# On the biaxial strain in the (100) plane at which Ti2VCrC4 (C2/m) attains a prescribed mean nearest-neighbour distance

The question is at which biaxial strain in the (100) plane the mean nearest-neighbour distance of Ti2VCrC4 (C2/m) reaches 2.0813 Å, to within 0.0020 Å. Calculations with MACE 0.3.16 at the MACE-MPA-0 level are used to answer it. Calculations are, however, available only at -1.6, -0.8, 0, +0.8 and +1.6 %, so the answer must be drawn from these settings alone.

The first run, at 0 %, gives 2.0744 Å.

Because stretching a crystal usually moves its atoms apart, a value that is too low indicates which side of the range to explore. The next run, at +0.8 %, yields 2.0823 Å.

The target of 2.0813 Å is thereby met to within the tolerance, and the search stops here.

An interpolation between the calculated points puts the exact value of 2.0813 Å at roughly +0.699 %.